Screening crystals with the zinc-blende structure that contain tellurium by formation energy

Among 9 crystals with the zinc-blende structure that contain tellurium, we look for one with a formation energy of -0.582 eV/atom, within 0.030 eV/atom. The formation energy is calculated for one candidate at a time with r2SCAN in VASP 6.6.1.

The starting point is the mean nearest-neighbour distance of each candidate, which earlier calculations have already supplied:

| candidate | mean nearest-neighbour distance (Å) |
|---|---|
| GeTe | 2.904 |
| MgTe | 2.797 |
| PdTe | 2.596 |
| CdTe | 2.840 |
| CuTe | 2.529 |
| HgTe | 2.848 |
| ZnTe | 2.648 |
| AsTe | 2.852 |
| BiTe | 3.111 |

Earlier results for crystals with the zinc-blende structure that contain tellurium show that those with a larger mean nearest-neighbour distance mostly have a higher formation energy as well. This trend guides the choice among the candidates.

For HgTe, tried first, the formation energy is -0.194 eV/atom.

The result is above the target. Turning to a crystal with a smaller mean nearest-neighbour distance, we pick MgTe (2.797 Å) and get -1.058 eV/atom.

A straight line through the last two results puts the target at a mean nearest-neighbour distance of about 2.825 Å. Of the candidates left, CdTe comes nearest (2.840 Å), and it gives -0.564 eV/atom.

The target of -0.582 eV/atom has now been reached closely enough, and this crystal ends the search after three runs.